Target: a transverse speed of sound of 4.12 km/s ± 0.08 km/s, sought among 15 crystals that contain niobium. Each candidate is a separate PET-OMat-S calculation in UPET 0.3.1.

Each candidate's mean atomic mass, known in advance, is as follows.

| candidate | mean atomic mass (u) |
|---|---|
| NbAl10Mo (R-3) | 38.2 |
| TaNb2C3 (P2/m) | 67.1 |
| Sr2NbAlO6 (P4/mmm) | 39.1 |
| ZrTi2Nb2N5 (Cm) | 44.3 |
| HfNbRu4Si4 (P4/mmm) | 78.8 |
| Nb3CrC2N2 (Cm) | 47.8 |
| NbAlC2 (P4/mmm) | 36.0 |
| TaNb4W2Mo3 (Amm2) | 120.8 |
| Nb2AlN (P6_3/mmc) | 56.7 |
| NbRuMo2O10 (P4mm) | 39.0 |
| TaNb2MoAs8 (Pm) | 88.5 |
| NbRuN2 (P2/m) | 55.5 |
| NbCoB (P-62m) | 54.2 |
| NbVAs4 (Cm) | 73.9 |
| Zr3Hf2NbN6 (P3m1) | 67.3 |

The choice was guided by earlier results for crystals that contain niobium: where the mean atomic mass is higher, the transverse speed of sound is mostly lower.

Nb3CrC2N2 is calculated first and gives 4.64 km/s.

Too high. Moving to a higher mean atomic mass, the search takes Zr3Hf2NbN6, at 67.3 u, which returns 3.84 km/s.

Draw a straight line through the last two results. It reaches the target near a mean atomic mass of 60.5 u. The closest remaining candidate is Nb2AlN (56.7 u), and it gives 3.47 km/s.

Contrary to the rule of thumb, Nb2AlN ended up further from the target. Evidently mean atomic mass is not all that counts. The search goes on. As the result falls short of the target, the next candidate has a lower mean atomic mass. NbCoB (54.2 u) yields 4.10 km/s.

This crystal meets the target within the tolerance, and the search finished after four runs.